**Search over biaxial strain in the plane normal to [001] for the wanted minimum direct gap of C (diamond)**

We want the biaxial strain in the plane normal to [001] at which the minimum direct gap of C (diamond) comes to 5.67 eV, give or take 0.01 eV, and we are finding it with r2SCAN in the unnamed plane-wave code. Only -3, -2.5, -2, -1.5, -0.5 and 0 % are open to us as settings for the runs.

At −2.5 %, the starting point, the result is 5.72 eV. Too high so far. To see which way the value moves, we ran a second point at −0.5 % and got 5.86 eV. The linear estimate from the two most recent runs is about −3.21 %, so we went to the nearest available setting, −3 %. That gives 5.68 eV. That is within the tolerance, so the search ends here after three runs.

Below is the complete list of runs, kept in the order they were made.

| strain (%) | minimum direct gap (eV) |
|---|---|
| −2.5 | 5.72 |
| −0.5 | 5.86 |
| −3 | 5.68 |